## Which of the films with (100) faces reaches the wanted electron affinity?

This page follows a search among 12 films with (100) faces for an electron affinity of 4.129 eV, within 0.090 eV. Each candidate gets its own r2SCAN calculation in GPAW. We start from the band gap of each candidate, which earlier calculations provide. These values appear in the table below.

```
candidate,crystal structure,film,band gap (eV)
SiGe2(100),Imma,"4.0 Å, H-capped",2.4
RbAuI3(100),C2/m,11.7 Å,0.9
GaIn2Sb3(100),Imm2,6.8 Å,0.4
KHF2(100),I4/mcm,14.0 Å,7.8
Pb2SeS(100),P4/nmm,6.4 Å,0.8
CdHgS2(100),Pmn2_1,6.3 Å,2.0
LiC(100),Immm,9.1 Å,3.7
B3P2N(100),Imm2,7.5 Å,1.2
Mg4HgTe5(100),I-4,15.3 Å,1.0
In5Sb3P2(100),Imm2,8.9 Å,1.3
CdCu2GeSe4(100),I-42m,14.3 Å,0.8
In3SbAs2(100),I-4m2,6.6 Å,0.5
```

Earlier results for films with (100) faces show that those with a larger band gap mostly have a smaller electron affinity. We use this to guide the choice.

First comes SiGe2(100), with a result of 2.704 eV. This is too low, so we move to a crystal with a smaller band gap: In3SbAs2(100), with 0.5 eV. It gives 4.400 eV. Too high, so we pick Mg4HgTe5(100), with a larger band gap of 1.0 eV, and get 4.802 eV. For Mg4HgTe5(100), the value goes the wrong way, which shows that the band gap is not all that counts. We need a lower result, so we take CdHgS2(100), with a larger band gap of 2.0 eV. The calculation gives 4.150 eV. The search therefore ends with this crystal as the one we are looking for.